The question is at which biaxial strain in the plane normal to [001] the shortest interatomic distance of Mo (bcc) reaches 2.724 Å, within 0.002 Å. Calculations with PBEsol in the unnamed plane-wave code answer it. Runs are available only at -1, -0.5, 0, +1, +2 and +3 %.

The search starts at 0 %. This gives 2.711 Å.

The next run uses +2 % and gives 2.735 Å. This choice follows from the last result, which was too low, and from the fact that stretching a crystal usually moves its atoms apart.

A straight line through the last two points crosses the target at about +1.08 %. The run at +1 %, the nearest setting, gives 2.723 Å.

The result is close enough to the target. The search took three runs.